So here's the problem: of 11 films with (010) faces, which one has an electron affinity of 2.7 eV, to within 0.1 eV? We'll compute the electron affinity one candidate at a time, with PBE+D3 in SIESTA. Before these calculations, the crystal structures had already been relaxed with PBE. We can start from what earlier calculations tell us, namely the band gap of each candidate:

| candidate | crystal structure | film | band gap (eV) |
|---|---|---|---|
| Cs2BrCl(010) | C2/m | 12.8 Å | 4.04 |
| ZnCdHgS3(010) | Cm | 6.1 Å | 1.83 |
| AlInO3(010) | Cc | 6.1 Å | 2.02 |
| Mg4CdO5(010) | Immm | 6.6 Å | 2.19 |
| AlGa3S6(010) | Cm | 3.7 Å | 1.38 |
| Al2AsP(010) | Cm | 6.0 Å | 0.32 |
| AlGaInAs3(010) | Cm | 6.2 Å | 0.50 |
| Cd3TeSeS(010) | Imm2 | 8.8 Å | 1.33 |
| Ca2PbO4(010) | Pbam | 14.9 Å | 1.51 |
| GaAlN2(010) | Cm | 7.9 Å | 2.15 |
| GaAlP2(010) | Pmc2_1 | 13.4 Å | 1.41 |

For films with (010) faces, the band gap and the electron affinity have mostly moved in opposite directions in earlier results: a larger band gap, a smaller electron affinity. That tells us where to look next.

1. We start with AlInO3(010), and its electron affinity comes out at 4.3 eV.
2. The value is above the target, so we move to Cs2BrCl(010), with its larger band gap of 4.04 eV. It gives 0.9 eV.
3. Since that's too low, we look for a smaller band gap. For Mg4CdO5(010) the band gap is 2.19 eV, and the result is 2.7 eV.

That is within the tolerance, so this crystal is the one we were looking for, found after three runs.